Using optB88-vdW in CP2K 2026.2, the mean nearest-neighbour distance of 10 crystals of space group P4/mmm that contain sulfur is calculated one candidate at a time until one lies within 0.020 Å of 2.841 Å. The following table lists the mean atomic mass of each candidate, which is already available.

```
candidate  mean atomic mass (u)
Pb2SeS                    131.4
WMoS6                      59.0
Sn2TeS                     99.3
Mg2TeS                     52.1
SnPbTeS                   121.4
CdSnS2                     73.8
Rb4SeS                     75.5
CdPbS2                     95.9
ZnPbTeS                   108.1
MgCdS2                     50.2
```

Earlier results for crystals of space group P4/mmm that contain sulfur show that those with a higher mean atomic mass mostly have a larger mean nearest-neighbour distance. This trend guides the choice of candidates.

The first candidate is WMoS6, with a mean nearest-neighbour distance of 2.334 Å. The value is too low, so we turn to Sn2TeS, whose mean atomic mass is higher at 99.3 u. Its result is 3.126 Å. A straight line through the last two results puts the target at a mean atomic mass of about 84.8 u. Of the remaining candidates, Rb4SeS comes nearest (75.5 u) and gives 3.399 Å. Against the rule of thumb, the value for Rb4SeS departs from the target. The mean atomic mass is therefore only a partial guide, and the search continues. Being above the target, this calls for a lower mean atomic mass. CdSnS2, at 73.8 u, gives 2.860 Å. This crystal meets the target of 2.841 Å within the tolerance, and the search stops.